The aim is to identify, among 17 crystals that contain vanadium, a crystal with a density of 8.49 g/cm³ within 0.20 g/cm³, calculating the density of one candidate after another with MACE-MPA-0 in MACE 0.3.16. Already known for all of them, the mean atomic mass is shown in the following table.

```
candidate,structure,mean atomic mass (u)
VCoSi,Pnma,46
Sr2VInO6,P4/mmm,44
Cs4VInP4,I222,82
V4MoN5,R-3m,37
HfNb4VN6,P3m1,57
La2VNiO6,P4/mmm,48
Hf3VN4,R-3m,80
VNi2Sn,Heusler,72
VWSi4,C2/m,58
V2AlO4,spinel,28
SrMgVO4,I4mm,32
HfVCoSi2,I-4m2,69
V12Ga3Si,Fm-3,53
V3Al2MoN2,P3m1,41
Nb2VCN2,Amm2,46
TiVO4,Pmmm,27
NbVO5,Cm,32
```

Earlier results for crystals that contain vanadium show that those with a higher mean atomic mass mostly have a higher density, and this guides the choice of candidates.

The crystal Sr2VInO6 comes first, and its density turns out to be 5.44 g/cm³. The value is too low, which points to a higher mean atomic mass. The next choice, HfVCoSi2 at 69 u, yields 7.91 g/cm³. The last two results, taken on a straight line, point to a mean atomic mass of about 75 u, so VNi2Sn is chosen, whose mean atomic mass of 72 u is closest among those left. It gives 8.62 g/cm³. This result lies within the tolerance, and the crystal is the one sought.